Which of 13 crystals that contain barium has an elastic constant C33 of 101 GPa, within 10 GPa? The elastic constant C33 is calculated for one candidate at a time with PBEsol in VASP 6.6.1.

Earlier calculations give the formation energy of each candidate:

```
candidate  structure  formation energy (eV/atom)
BaCa2AsP        P4mm                       -1.00
BaNa2BrN      P4/mmm                       -0.70
Ba2Hg         I4/mmm                       -0.42
BaCa3Sb2O       I4mm                       -1.69
Ba2MnCrO6     P4/mmm                       -2.32
BaZr2PbO6     P4/mmm                       -2.97
BaNaAs         P-6m2                       -0.72
BaMgS2          R-3m                       -1.66
Ba2SbI          P3m1                       -1.39
BaMoO4        I4_1/a                       -2.64
BaMg2Sb2       P-3m1                       -0.78
Ba2ZrO4       I4/mmm                       -3.18
BaPH             R3m                       -0.78
```

The choice of candidate follows a pattern seen earlier for crystals that contain barium. Where the formation energy is higher, the elastic constant C33 is mostly lower. We begin with Ba2ZrO4. Its elastic constant C33 comes out as 203 GPa. Since the value exceeds the target, Ba2MnCrO6 follows, with a higher formation energy of -2.32 eV/atom. It yields 285 GPa. Against the rule of thumb, Ba2MnCrO6 lies further from the target. Other factors than the formation energy play a part, and we go on. To lower the result, we choose BaNa2BrN, whose formation energy of -0.70 eV/atom is higher. The calculation gives 71 GPa. Based on a straight line through the last two values, the target lies at a formation energy of approximately -0.93 eV/atom. The closest candidate not yet calculated is BaCa2AsP, at -1.00 eV/atom, and its result is 41 GPa. The result for BaCa2AsP moved away from the target, against the rule of thumb. So the formation energy is not all that counts, and the search continues. Since the value falls short of the target, BaMgS2 follows, with a lower formation energy of -1.66 eV/atom. It yields 103 GPa. The search stops here, since this crystal meets the requirement. It took five runs.